Using PET-OMAD-S in UPET 0.3.1, we calculate the substitution energy of 12 silicon-doped crystals one after the other until one reaches 1.127 eV within 0.200 eV.

Previous calculations provide the change in volume per atom of all candidates, and the following table summarizes them.

```
candidate   crystal structure                                                                defect  change in volume (%)
Zr2NbMoC4                C2/m                                            Si-doped, cell of 32 atoms                  3.39
Al3Ga2InP6                 Pm                                            Si-doped, cell of 24 atoms                 -0.80
Zr8C3N5                    Cm                                            Si-doped, cell of 48 atoms                  2.09
TaNbAsP                  Imm2                                            Si-doped, cell of 36 atoms                 -0.19
AlB4PN4                   R3m                                            Si-doped, cell of 40 atoms                  2.52
GaAlN2                   P3m1                                            Si-doped, cell of 36 atoms                 -1.22
Al3NiCu                  P3m1                                            Si-doped, cell of 30 atoms                 -0.60
Al3Cu2                  P-3m1                                            Si-doped, cell of 30 atoms                 -0.11
AlGa2N3                    R3                                            Si-doped, cell of 48 atoms                 -0.84
GaInP2                    R3m  Si-doped, +1.5% biaxial strain in the (0001) plane, cell of 28 atoms                  0.30
In2CdO4                spinel                                            Si-doped, cell of 28 atoms                 -3.92
Ga2In2AsP3                R3m                                            Si-doped, cell of 32 atoms                  0.35
```

Earlier calculations on silicon-doped crystals reveal a trend: the crystals with a larger change in volume per atom mostly show a higher substitution energy as well. The search follows this trend.

For Si-doped GaAlN2, our first candidate, the calculation yields -1.327 eV. Since the result falls short of the target, the next candidate has a larger change in volume per atom. We take Si-doped Zr8C3N5 (2.09 %) and find 3.121 eV. From a linear estimate through the last two points, the target requires a change in volume per atom near 0.61 %. The nearest remaining candidate is Si-doped Ga2In2AsP3, at 0.35 %, which gives 1.234 eV. The result meets the target of 1.127 eV, so this crystal is the one sought.